To find out which biaxial strain in the (0001) plane gives SiO2 (P6_222) a volume per atom of 13.901 Å³, within 0.010 Å³, we carry out a series of PBEsol calculations in SIESTA. Calculations are available only at the following settings: -1, -0.5, 0, +0.5 and +1 %.

The search opens with a run at −1 %, which gives 13.730 Å³.

With the result too low, we can rely on a simple physical fact: stretching a crystal usually gives it more volume. The setting that this suggests next is 0 %, and it gives 13.845 Å³.

The last two runs, joined by a straight line, suggest about +0.49 %. We therefore try +0.5 %, the nearest available setting, which gives 13.897 Å³.

Since this agrees with 13.901 Å³ within the tolerance, the search is complete after three runs.

Each run mentioned above appears in the table that follows, listed in the sequence in which it was made.

```
strain (%)  volume per atom (Å³)
−1                        13.730
0                         13.845
0.5                       13.897
```